### Adjusting thickness of a film with (110) faces to reach a target band gap in CdO (zinc blende)

Using PBE in GPAW 26.7.0, runs on CdO (zinc blende) are made at several values of thickness of a film with (110) faces until the band gap comes to 0.83 eV, within 0.02 eV. Calculations could be carried out only at the following settings: 5.5, 7.3, 9.1 and 10.9 Å.

The series began at 7.3 Å, with a result of 0.66 eV. The value falls short of the target, and one run alone does not indicate the direction. A second run at 5.5 Å gave 0.82 eV. The result agrees with the target of 0.83 eV within the tolerance, so no further runs are needed. The search took two runs.